The goal is a density of 9.94 g/cm³ for Ti2TaNbCo8 (R3m), give or take 0.01 g/cm³. The question is what pressure gets there. We use PBEsol calculations in VASP 6.6.1 to find out. Runs were possible at a fixed set of settings only. These were 0, 2.5, 5 and 7.5 GPa.

A first calculation at 7.5 GPa gives 10.03 g/cm³.

It is known that pressure raises the density. With the value too high, the search turns to 5 GPa. The result there is 9.94 g/cm³.

That is within the tolerance, and the search ends.